At which biaxial strain in the (001) plane does the strain normal to the plane of SrSe (rock salt) come to 0.4 %, within 0.1 %? We answer this with PBEsol calculations in VASP. Calculations are available only at -3, -1.5, +1.5 and +3 %.

The first run, at +1.5 %, gives −0.4 %.

It is known that a crystal that is stretched in a plane usually gets thinner across it. As the result was too low, the search moved to −1.5 % and obtained 0.4 %. With this, the search for 0.4 % is complete after two runs.